Problem: 15 crystals that contain aluminium are candidates for a minimum optical phonon frequency of 44.3 cm⁻¹, within 4.0 cm⁻¹. We calculate them one by one with PET-OMat-S in UPET 0.3.1.

Start from bulk modulus, known for each candidate from earlier calculations.

<table>
<tr><th>candidate</th><th>bulk modulus (GPa)</th></tr>
<tr><td>LuHfNbAl (Pmm2)</td><td>91</td></tr>
<tr><td>Al4InSb5 (Cm)</td><td>46</td></tr>
<tr><td>Al2Ga2Sb3As (R3m)</td><td>50</td></tr>
<tr><td>Al5Fe3 (P4/mmm)</td><td>149</td></tr>
<tr><td>Al2PtIr (P4/mmm)</td><td>200</td></tr>
<tr><td>Al2Ga2In3P7 (R3m)</td><td>69</td></tr>
<tr><td>Al2O3 (R-3c)</td><td>232</td></tr>
<tr><td>Al4Sn (R-3m)</td><td>58</td></tr>
<tr><td>Al3CoAg (P3m1)</td><td>111</td></tr>
<tr><td>ZrAl2Cu (P4/nmm)</td><td>97</td></tr>
<tr><td>TaMnAl10 (P312)</td><td>106</td></tr>
<tr><td>Al5Sb4P (R3m)</td><td>53</td></tr>
<tr><td>Al6GaSb7 (I-4m2)</td><td>49</td></tr>
<tr><td>Al4CoCu2Ir (P4mm)</td><td>152</td></tr>
<tr><td>AlB3As2P2 (R3m)</td><td>107</td></tr>
</table>

For crystals that contain aluminium, earlier results show that those with a higher bulk modulus mostly have a higher minimum optical phonon frequency, so the choice follows bulk modulus.

We start with Al2O3: 290.7 cm⁻¹.

To bring the value down, we choose a lower bulk modulus. Al4InSb5 has 46 GPa and gives 42.6 cm⁻¹.

This is the one looked for. It agrees with 44.3 cm⁻¹ within the tolerance.